For H2C7S6 (P-1), the question is which pressure brings the band gap to 0.93 eV, within 0.02 eV. Runs with r2SCAN+D3(BJ) in the unnamed code settle it. Only a discrete set of settings can be examined here, namely 0, 2, 4 and 6 GPa.

The search starts at 0 GPa, where the calculation gives 1.18 eV. A value that is too high at the very edge of the range leaves only one side to search. Of the settings on that side, 4 GPa comes next. It gives 0.79 eV. By a linear estimate from the two latest runs the target lies at about 2.6 GPa, so the next run is made at 2 GPa, the nearest setting available. It gives 0.93 eV. With this result inside the tolerance, the search is complete. It took three runs.